Here I determine, with LDA calculations in CP2K 2026.2, the strain along [11-20] under uniaxial stress at which Mo2SeS3 (P3m1) has a volume per atom of 17.61 Å³ within 0.01 Å³. I could only run the calculations at -0.5, 0, +0.5 and +1 %.

The first run, at 0 %, gives 17.57 Å³.

So far the result is too low, and stretching a crystal usually gives it more volume. I therefore tried +0.5 % next and got 17.63 Å³. The search ends without a match. The target, 17.61 Å³, falls between the results for the neighbouring settings 0 % and +0.5 %, and neither result is within the tolerance. My best run is +0.5 %, with 17.63 Å³. A linear estimate between the two gives about +0.33 %.